# Screening crystals of space group Cm for a target band gap

Among 11 crystals of space group Cm, one with a band gap within 0.050 eV of 3.763 eV is sought. Calculations are performed with PBEsol in Quantum ESPRESSO 7.5 for a single candidate at a time. The table below lists the formation energy of the candidates, taken from earlier calculations.

```
candidate      formation energy (eV/atom)
Sc5InN6                             -1.61
Zr2HfSi2GeN8                        -1.03
Ba4Y2ScInSe10                       -1.79
Y3AlO6                              -3.40
Ta2Nb2AsP3                          -0.96
Al2GaSb2P                           -0.23
AlB2AsN2                            -0.66
GaIn5Sb3As3                         -0.12
Cd3HgTe2S2                          -0.36
ZnGe2SnN4                            0.05
Zr3Ti3N4                            -1.51
```

For crystals of space group Cm, earlier results indicate that the band gap is mostly smaller where the formation energy is higher. This trend is used to choose the next candidate.

Starting with Al2GaSb2P, one obtains a band gap of 0.693 eV.

The value is below the target. A lower formation energy is therefore sought, and Y3AlO6 (-3.40 eV/atom) is calculated next, giving 3.782 eV.

The search among the crystals is therefore complete, with this crystal meeting the target of 3.763 eV.